Which of the 9 crystals of space group P-3m1 reaches a mean nearest-neighbour distance of 2.67 Å, within 0.02 Å? To answer this, WC calculations in GPAW are run for one candidate at a time. Each candidate's mean atomic mass, known beforehand, appears in the table below.

| candidate | mean atomic mass (u) |
|---|---|
| Na2PtSi2 | 59.4 |
| Sn3Te2Se | 115.1 |
| BaMg2P2 | 49.6 |
| Ba2NaLiPd2H6 | 43.6 |
| SrAg2S2 | 73.5 |
| CuAgSn2 | 102.2 |
| Ta2VC3 | 74.8 |
| Ti2TaC3 | 52.1 |
| Hg2SnS3 | 102.7 |

The choice draws on earlier results for crystals of space group P-3m1: those with a higher mean atomic mass mostly show a larger mean nearest-neighbour distance.

The search opens with Na2PtSi2, which gives 2.54 Å. Since the result is below the target, the next candidate has a higher mean atomic mass. The choice is SrAg2S2 (73.5 u), which gives 2.68 Å. Here the search stops, since this crystal meets the target within the tolerance.